# The band gap of HgS (zinc blende) as a function of thickness of a film with (110) faces, with a search for a target value

At which thickness of a film with (110) faces does the band gap of HgS (zinc blende) reach 0.51 eV, within 0.04 eV? I answer this with PBEsol calculations in GPAW 26.7.0. My calculations cover 4.2, 6.2, 8.3 and 10.4 Å and nothing else.

The first run, at 8.3 Å, gives 0.74 eV.

Too high so far. Since a single run does not fix the direction, I run at 10.4 Å as well and get 0.52 eV. With this, the search is done. The result is within the tolerance, and it took two runs.